Screening crystals of space group Pnma by band gap

Which of 8 crystals of space group Pnma has a band gap of 2.11 eV, within 0.10 eV? We answer this by calculating the band gap with LDA in ABINIT, one candidate after the other. The geometries used here come from an earlier relaxation with PBEsol. For every candidate, the mean atomic mass is known beforehand and given below.

| candidate | mean atomic mass (u) |
|---|---|
| Rb2S | 67.7 |
| MgH2 | 8.8 |
| TiB | 29.3 |
| CsPbBr3 | 116.0 |
| Cs2S | 99.3 |
| TiCu | 55.7 |
| CsSrBr3 | 92.0 |
| TiSi | 38.0 |

Among crystals of space group Pnma, a higher mean atomic mass has mostly gone with a larger band gap in earlier results, and the search uses this to choose the next candidate. The first candidate is TiCu, and its band gap comes out as 0.00 eV. The target lies above this result, so the search continues with Cs2S, which has a higher mean atomic mass of 99.3 u. It yields 2.05 eV. This is the crystal the search was looking for.